This page records a search among 12 films that contain indium for a surface energy of 0.6 J/m² (tolerance 0.1 J/m²). Each candidate was calculated individually with CHGNet 0.3.0 as implemented in the chgnet package.

Values of the mean nearest-neighbour distance from earlier calculations are available for all candidates and are shown in the table.

```
candidate,crystal structure,film,mean nearest-neighbour distance (Å)
GaIn4As5(100),Imm2,6.5 Å,2.57
CuInS2(110),I-42d,7.9 Å,2.31
AlGaIn2N4(11-20),P3m1,5.1 Å,1.94
AlIn2P3(10-10),P-3m1,6.5 Å,2.48
InCuSe2(110),I-42d,8.3 Å,2.44
Al2InSb3(11-20),P3m1,9.0 Å,2.67
Sc4AlInN6(010),C2/m,9.4 Å,2.10
LuInAu2(110),Heusler,9.8 Å,2.93
GaIn2Sb2N(100),I-4m2,8.2 Å,2.41
In2O3(100),C2/m,11.6 Å,2.11
AlIn3N4(11-20),P3m1,5.1 Å,2.03
K2InTl(110),F-43m,11.6 Å,3.21
```

In earlier results for films that contain indium, crystals with a larger mean nearest-neighbour distance have mostly shown a lower surface energy. This observation is used to choose among the candidates. Starting with InCuSe2(110), the result is 0.2 J/m². The value lies below the target. AlIn3N4(11-20), whose mean nearest-neighbour distance is smaller at 2.03 Å, is therefore calculated next and gives 0.8 J/m². The last two results define a straight line. It reaches the target at a mean nearest-neighbour distance of about 2.17 Å. Among those left, In2O3(100) is closest, at 2.11 Å, and gives 0.6 J/m². This is the crystal that was looked for, and the search concludes after three runs.